### Tuning the minimum direct gap of Al3GaO6 (R-3) through the biaxial strain in the (0001) plane

The minimum direct gap of Al3GaO6 (R-3) is to be brought to 4.269 eV, within 0.040 eV, by choosing the biaxial strain in the (0001) plane. Calculations use PBE in VASP. Only the settings -1, 0, +1 and +2 % are available for calculation.

Run 1 is at 0 % and gives 4.576 eV. Too high a value results. A second run at −1 % is made to find the direction and gives 4.747 eV. A linear estimate from the last two runs places the target near +1.8 %. The run at +2 %, the nearest available setting, gives 4.024 eV. From a straight line through the last two results, the target lies at about +1.0 %. The next run is at +1 % and gives 4.295 eV. The target is met within the tolerance. The search ends with this run.